Runs with LDA in VASP are used to find the share of Ge replaced by Hf at which the lattice parameter c of GeSnN2 (Ima2) equals 5.408 Å within 0.030 Å. Calculations are available only at the following settings: 0, 25, 50, 75 and 100 %.

The first run, at 0 %, gives 5.056 Å. The opening run took the outermost setting and fell short of the target. This leaves a single direction open. Moving to 50 % gives 5.246 Å. A straight line through the last two runs reaches the target at about 93 %. The nearest available setting is 100 %, which gives 5.515 Å. The last two runs, joined by a straight line, point to about 80 %. The run at 75 %, the nearest setting, gives 5.340 Å. Between the neighbouring settings 75 % and 100 % the result passes the target value of 5.408 Å, but neither lies within the tolerance. The best available setting is 75 %, which gives 5.340 Å. Interpolating linearly puts the target at about 85 %.